Screening films that contain silicon for a target ionisation energy

LDA calculations in VASP, one candidate at a time, seek an ionisation energy of 7.47 eV (within 0.10 eV) among 13 films that contain silicon. Before these calculations, each structure was relaxed with PBE. For each candidate, the band gap from earlier calculations is as follows.

| candidate | crystal structure | film | band gap (eV) |
|---|---|---|---|
| K2SiBrF5(110) | – | 12 Å, Br at the surface | 1.41 |
| SiGeO4(110) | C222_1 | 10.2 Å | 3.68 |
| Si2Sn(11-20) | P-3m1 | 8.3 Å, H-capped | 1.16 |
| ZnSiN2(11-20) | P3m1 | 7.7 Å | 1.05 |
| MgSiO3(11-20) | R3c | 7.3 Å | 3.43 |
| MgSiN2(100) | Pna2_1 | 10.6 Å | 2.13 |
| Y2Si2O7(110) | C2/m | 16.3 Å | 4.08 |
| Si2GeC(100) | Pmn2_1 | 8.6 Å | 0.36 |
| Si2GeSn(11-20) | P3m1 | 8.2 Å, H-capped | 1.28 |
| Si4GeSn(010) | Imm2 | 6.1 Å, H-capped | 1.00 |
| Si3N4(0001) | P6_3/m | 4.4 Å | 1.19 |
| Si3GeC2(110) | C222_1 | 13.7 Å | 0.61 |
| SiGe2(100) | Pmn2_1 | 8.0 Å, H-capped | 1.15 |

Among films that contain silicon, those with a larger band gap have mostly had a higher ionisation energy in earlier results, and the choice of candidates follows this. For Si2Sn(11-20), the first candidate, the ionisation energy is 4.85 eV. Since the value is too low, the search moves to a larger band gap: MgSiO3(11-20) (3.43 eV), giving 7.04 eV. A straight line through the last two points calls for a band gap of about 3.88 eV. SiGeO4(110), whose band gap is 3.68 eV, comes nearest and gives 8.67 eV. Search ended without a match after three runs. From the results and the search rule, the wanted crystal should have a band gap between 3.43 eV and 3.68 eV, but no untried candidate falls in that range. Closest result: MgSiO3(11-20), at 7.04 eV.